**Matching the density of SiGeO4 (P2_1) to a target through the biaxial strain in the (001) plane**

Using UPET and PET-MAD-S 1.6, we sought the biaxial strain in the (001) plane at which the density of SiGeO4 (P2_1) comes to 3.094 g/cm³, with a tolerance of 0.007 g/cm³. No setting other than -0.75, 0, +0.75 and +1.5 % can be run.

The run at 0 % comes first and gives 3.142 g/cm³. With the value too high and given that stretching a crystal usually lowers its density, the search continues at +0.75 %: 3.095 g/cm³. This lies close enough to the target of 3.094 g/cm³, and the search is complete after two runs.